Target: a maximum lasting d-shell moment of 0.128 μB ± 0.010 μB, sought among 13 crystals of the NiAs type. Each candidate is a separate PBEsol+DMFT calculation in w2dynamics. Geometry relaxation was done separately with r2SCAN, and the resulting structures were used as they stood. DMFT describes the paramagnet at 600 K. The candidates and their maximum instantaneous d-shell moments, as obtained in earlier calculations, are as follows:

```
candidate  max. instantaneous moment of a d shell (μB)
PdTe                                               0.7
CrP                                                1.9
PdSn                                               0.7
CoS                                                1.4
VS                                                 2.0
NiSn                                               1.0
TiN                                                1.4
RhSn                                               1.1
PdPb                                               0.7
TiTe                                               1.8
RhPb                                               1.1
TiSi                                               1.6
TiGe                                               1.6
```

Earlier work on crystals of the NiAs type suggests that their maximum instantaneous d-shell moments and maximum lasting d-shell moments mostly rise together, a larger maximum instantaneous d-shell moment going with a larger maximum lasting d-shell moment. That guided the selection here.

1. Starting with CrP, the calculated maximum lasting d-shell moment is 0.260 μB.
2. With the result too high, the next choice is TiSi, which has a smaller maximum instantaneous d-shell moment (1.6 μB). The calculation gives 0.125 μB.

As this is close enough to the target of 0.128 μB, no further crystals were examined.